The question is this. At which pressure does the mean nearest-neighbour distance of CoSi2 (fluorite) reach 2.29 Å, within 0.01 Å? Calculations with PBE in CP2K 2026.2 will answer it. Only the settings 0, 3, 6 and 12 GPa can be computed. Values between them are not available.

The first setting is 0 GPa. It gives 2.32 Å. So far the result is too high. It is known that pressure usually brings the atoms closer together. The search therefore moves to 6 GPa. The value there is 2.29 Å. That value falls within the tolerance, and the search stops here.